Tuning the lattice parameter c of TaSbO5 (Cmcm) through the pressure

For TaSbO5 (Cmcm), we look for the pressure that brings the lattice parameter c to 7.455 Å, allowing a tolerance of 0.006 Å. Each run is a PBE calculation in Quantum ESPRESSO. The settings open to us are limited to 0, 1.5, 3, 4.5 and 6 GPa, so only these can be considered.

At 6 GPa, the first calculation yields 7.400 Å. We know that pressure usually shortens the lattice parameters. With the current value too low, this points to 3 GPa as the next setting, and the run there gives 7.458 Å. The result is within the tolerance of the target value, so no further runs are needed. In total the search took two runs. An interpolation between the runs places 7.455 Å exactly at about 3.16 GPa.